# Screening crystals that contain oxygen by longitudinal speed of sound

Our task is to find, among 13 crystals that contain oxygen, a crystal with a longitudinal speed of sound of 4.88 km/s, within 0.20 km/s. Each candidate gets its own LDA calculation in the unnamed plane-wave code. We already know the mean atomic mass of every candidate, so we list it here:

| candidate | structure | mean atomic mass (u) |
|---|---|---|
| MgZnAl4O8 | F-43m | 23.3 |
| Cs2RbTaO8 | I-42m | 55.0 |
| BaBiAsO6 | P312 | 57.5 |
| LiCoO2 | R-3m | 24.5 |
| SiGe3N4O2 | P1 | 33.4 |
| YScV2O8 | I-4 | 30.3 |
| MgIn2O4 | spinel | 45.4 |
| ZrHf3O8 | Cmmm | 62.9 |
| LaScTa2O8 | C2 | 56.1 |
| ZnCdO2 | P3m1 | 52.4 |
| Li8SnO6 | P6_3cm | 18.0 |
| ScAl2GaO6 | R3 | 26.5 |
| BaLaTi2O6 | Fm-3m | 46.8 |

We lean on a trend from earlier results. In crystals that contain oxygen, the ones with a higher mean atomic mass mostly show a lower longitudinal speed of sound, and that tells us where to look.

We start with YScV2O8, and its longitudinal speed of sound comes out at 7.32 km/s.

That is too high, so we pick a crystal with a higher mean atomic mass: ZnCdO2, at 52.4 u, which gives 4.99 km/s.

This crystal meets 4.88 km/s, and we need to look no further.